The question here is which of 11 crystals that contain silicon has an effective electron mass of 0.444 mₑ to within 0.020 mₑ. We calculate the effective electron mass candidate by candidate with PBE, using CP2K 2026.2. The crystal structures had been relaxed with r2SCAN before these calculations. The band gap of each candidate is known from earlier calculations and is listed below.

```
candidate             band gap (eV)
Y2HfSiO7 (Cm)                   4.7
Mg2SiGeO6 (R3)                  4.7
HfSiGe2Sn4O16 (Fmmm)            1.3
SiO2 (I4/mmm)                   5.4
Y2ZrSiO7 (Cm)                   4.7
Si2GeSnO8 (P3m1)                3.0
SiSn3O8 (C2/m)                  1.2
Y2TiSiO7 (Cm)                   4.3
MgSiO3 (Cm)                     1.5
HfSiSn2O8 (Pmmm)                1.6
RbAlSiO4 (P6_3)                 4.8
```

In earlier results for crystals that contain silicon, candidates with a larger band gap mostly also had a larger effective electron mass, so we let the band gap steer the search. We begin with Y2HfSiO7, whose effective electron mass comes out at 0.488 mₑ. Since the value is too high, the next candidate should have a smaller band gap. We chose Y2TiSiO7, with 4.3 eV, and found 2.808 mₑ. The result for Y2TiSiO7 moved away from the target, against the rule of thumb, so the band gap is not all that matters here. We continue the search. To bring the result down, we pick a crystal with a smaller band gap, namely SiSn3O8 (1.2 eV), and obtain 0.212 mₑ. A straight line through the last two results puts the target at a band gap of about 1.5 eV. Of the candidates left, MgSiO3 comes nearest, with 1.5 eV, and it gives 0.436 mₑ. MgSiO3 gives 0.436 mₑ, close enough to 0.444 mₑ, and is the answer after four runs.